A screen of crystals of space group P-4m2 for a target electronic permittivity

This entry searches 13 crystals of space group P-4m2 for an electronic permittivity of 5.670. A deviation of 0.080 is accepted. Each candidate is calculated in turn with PBE in the unnamed plane-wave code. Earlier calculations give the band gap of each candidate. The table lists these values.

```
candidate    band gap (eV)
HfTi3O8                2.4
Be2SeS                 2.5
CdZnS2                 1.4
YGaN2                  0.4
Al2Ga3InN6             1.4
MgCdTe2                1.4
GaAlN2                 2.6
ZrHfO4                 4.3
Cs2Sr2I3Cl3            3.9
Al2GaInN4              1.6
Zr3HfO8                4.1
AlInP2                 1.6
ZrHfTi2O8              2.4
```

The choice of candidate follows a rule for crystals of space group P-4m2. In earlier results, a larger band gap mostly came with a lower electronic permittivity.

For ZrHfO4, the first candidate, the electronic permittivity is 5.274. The target is higher. Hence Cs2Sr2I3Cl3 is tried, whose band gap is smaller at 3.9 eV. Its value is 2.806. The step to Cs2Sr2I3Cl3 went the wrong way. The rule of thumb does not always hold. The band gap is one factor among others. A result that is too low calls for a smaller band gap. The candidate Al2GaInN4 has 1.6 eV. It yields 5.797. This is above the target. The next candidate should have a larger band gap. The choice is HfTi3O8 (2.4 eV), which gives 7.240. The result for HfTi3O8 moved away from the target. This runs against the rule of thumb. So the band gap is not all that counts. The search goes on. As the result exceeds the target, the next candidate should have a larger band gap. GaAlN2, with 2.6 eV, yields 5.255. A result that is too low calls for a smaller band gap. The candidate Be2SeS has 2.5 eV. It yields 5.639. The candidate Be2SeS meets the target with 5.639. The search took six runs.